At which biaxial strain in the (001) plane does the strain normal to the plane of WMo2 (Fmmm) reach -0.7 %, within 0.1 %? Calculations with PBE in VASP answer this. The calculations can be done at -1.5, -0.75, +0.75 and +1.5 % only.

A first run at -0.75 % gives 0.7 %. A value that is too high calls for a change of setting. Since a crystal that is stretched in a plane usually gets thinner across it, the change went toward +1.5 %. This gave -1.3 %.

A straight line through the last two runs reaches the target at about +0.82 %. The nearest available setting is +0.75 %. It gives -0.7 %. This matches the target within the tolerance, so the search ends after three runs.